### Locating the biaxial strain in the (111) plane at which FeSi (P2_13) attains a target in-plane stress

The aim is to find the biaxial strain in the (111) plane that brings the in-plane stress of FeSi (P2_13) to -4.041 GPa with a tolerance of 0.400 GPa. Calculations are carried out at the MACE-MPA-0 level in MACE 0.3.16. No settings other than -1, -0.5, +0.5 and +1 % were included in the calculations.

Starting at +1 %, we obtain 3.727 GPa. The present value is too high. Because more stretching needs more tensile stress, the appropriate next setting is +0.5 %, and this yields 1.906 GPa.

A straight line through the last two runs reaches the target at approximately -1.13 %. The nearest available setting, -1 %, gives -4.165 GPa. This value meets the target within the tolerance, and no further calculations are required.